### Determination of the share of N replaced by S at which TaNbN2 (P-3m1) attains a target lattice parameter a

It was to be determined at which share of N replaced by S the lattice parameter a of TaNbN2 (P-3m1) comes to 2.951 Å within 0.005 Å. Calculations were performed with VASP at the r2SCAN level. Calculations can be performed only at the following settings: 0, 5.56, 12.5 and 25 %.

Initially, 5.56 % was used, and 2.941 Å was obtained. With the value below the target and only one run available, a second point was required. At 0 %, 2.920 Å was obtained.

As the last step was in the wrong direction, 12.5 %, on the other side, was tried next. The result was 2.968 Å. Between 5.56 % and 12.5 %, which are neighbours among the available settings, the target of 2.951 Å is passed, but neither of their results falls within the tolerance. The result closest to the target is that of 5.56 %, with 2.941 Å. By a straight line between the two results, the target would be reached at about 8.1 %.